For PbS2 (Fd-3m), the maximum zone-centre vibration frequency is to be brought to 254.9 cm⁻¹ within 3.0 cm⁻¹ by choosing the share of S replaced by Se. Runs use r2SCAN in the unnamed plane-wave code. The available settings are 0, 37.5, 62.5, 75 and 100 %, and no others.

The first run, at 0 %, gives 278.5 cm⁻¹. Since the first run sat at the edge of the available settings and its value was too high, the remaining settings all lie on one side. Of these, 37.5 % is tried next and gives 263.0 cm⁻¹. The last two runs, joined by a straight line, point to about 57 %. The run is made at 62.5 %, the nearest setting, and gives 250.2 cm⁻¹. Closest result: 62.5 %, at 250.2 cm⁻¹. It is still outside the tolerance. The target of 254.9 cm⁻¹ falls between the results for the neighbouring settings 37.5 % and 62.5 %, and a straight line between them reaches it at about 53 %. No setting fits.